**Target strain normal to the plane of CaS (rock salt): search over biaxial strain in the (001) plane**

For CaS (rock salt), the biaxial strain in the (001) plane is to be found at which the strain normal to the plane equals -0.291 % to within 0.060 %. The question is answered by calculations with PBE, using CP2K 2026.2. No settings other than -1.5, -0.75, +0.75 and +1.5 % were considered in the calculations.

A first run is made at -1.5 %. It gives 0.558 %.

The next run used -0.75 %, which gave 0.274 %. This setting was chosen on the side indicated by physics, since a crystal that is stretched in a plane usually gets thinner across it and the preceding value was too high.

A straight line through the last two runs reaches the target at about +0.74 %. The nearest available setting is +0.75 %, which gives -0.274 %.

The deviation from the target is within the tolerance. The search was therefore closed.